Which of 9 crystals of space group P4mm that contain cadmium has a maximum zone-centre phonon frequency without LO shift of 278 cm⁻¹ within 5 cm⁻¹? Maximum zone-centre phonon frequency without LO shift is calculated one candidate at a time with PBEsol in VASP 6.6.1.

From previous calculations, the candidates have the following mean nearest-neighbour distances:

| candidate | mean nearest-neighbour distance (Å) |
|---|---|
| ZnAlCd | 2.68 |
| MnCdCoSi | 2.45 |
| CdCoNiGe | 2.50 |
| BaCd2AsP | 2.75 |
| MnAlCdCu | 2.61 |
| CdCoIrSi | 2.49 |
| Mg2ZnCdO4 | 2.09 |
| Mg2ZnCdSe4 | 2.68 |
| Mg2ZnCdS4 | 2.55 |

In earlier results for crystals of space group P4mm that contain cadmium, mean nearest-neighbour distances and maximum zone-centre phonon frequencies without LO shift mostly move in opposite directions: a larger mean nearest-neighbour distance usually means a lower maximum zone-centre phonon frequency without LO shift. This guides the choice.

Candidate 1 is MnAlCdCu, with a maximum zone-centre phonon frequency without LO shift of 311 cm⁻¹. Above the target, so a larger mean nearest-neighbour distance is tried next. ZnAlCd, at 2.68 Å, gives 278 cm⁻¹. Close enough to 278 cm⁻¹, so this is the crystal sought.